Among 11 crystals that contain bismuth, a crystal with a volume per atom of 20.324 Å³, within 0.700 Å³, was sought by calculating the volume per atom of one candidate after another with PBE+D4 in CP2K 2026.2. Each candidate's mean atomic mass, which is known in advance, appears in the following table.

<table>
<tr><th>candidate</th><th>structure</th><th>mean atomic mass (u)</th></tr>
<tr><td>Ca3BiN</td><td>Pm-3m</td><td>68.64</td></tr>
<tr><td>CuBiCl4</td><td>C2/m</td><td>69.05</td></tr>
<tr><td>Ga4BiSb3</td><td>P-4m2</td><td>106.64</td></tr>
<tr><td>AuBiCl4</td><td>C2/m</td><td>91.29</td></tr>
<tr><td>LaBi</td><td>rock salt</td><td>173.94</td></tr>
<tr><td>Bi2Sb2Te3Se3</td><td>R3m</td><td>128.12</td></tr>
<tr><td>Bi2Te2Se</td><td>R-3m</td><td>150.43</td></tr>
<tr><td>BiPO4</td><td>P2_1/c</td><td>50.66</td></tr>
<tr><td>GaIn3Bi4</td><td>Pmm2</td><td>156.26</td></tr>
<tr><td>BiS3</td><td>R3m</td><td>76.29</td></tr>
<tr><td>BiSbO4</td><td>P2_1/c</td><td>65.79</td></tr>
</table>

The choice was guided by earlier results for crystals that contain bismuth, in which a higher mean atomic mass usually accompanied a larger volume per atom. A calculation for BiSbO4, the first candidate, yields 15.252 Å³. The value being too low, the search turns to AuBiCl4, which has a higher mean atomic mass (91.29 u). Its calculated value is 28.836 Å³. According to a linear estimate, the target corresponds to a mean atomic mass of about 75.31 u. The candidate closest to this among those left is BiS3 (76.29 u), with a result of 24.142 Å³. Drawing a straight line through the last two points suggests a mean atomic mass of roughly 64.09 u, and Ca3BiN, at 68.64 u, is the closest candidate left. Its value is 23.510 Å³. The search ended without a match. Taken together, the results and the rule that guided the search place the sought crystal at a mean atomic mass between 65.79 u and 68.64 u, yet none of the remaining candidates falls within that interval. The closest value obtained was that of Ca3BiN, at 23.510 Å³.